For SrTiN2 (P4/nmm), we looked for the pressure at which the maximum zone-centre phonon frequency without LO shift was 876.9 cm⁻¹, give or take 3.0 cm⁻¹. We ran PBEsol in Quantum ESPRESSO at one setting after another. We could only run calculations at 0, 5, 10 and 15 GPa, so we limited the search to these settings.

Our first run was at 0 GPa. It gave 811.2 cm⁻¹. We had started at one end of the range, and the result there was already too low. Because no setting lay further out on that side, the search could only continue in the other direction. The next run used 5 GPa and returned 835.5 cm⁻¹. A straight line through the last two runs reached the target at about 13.5 GPa. The nearest setting available was 15 GPa, which gave 878.0 cm⁻¹. This was within the tolerance, so the search stopped here.

For reference, every run from the steps above is collected here in the order it was carried out.

```
pressure (GPa)  max. phonon at Γ, no LO shift (cm⁻¹)
0                                              811.2
5                                              835.5
15                                             878.0
```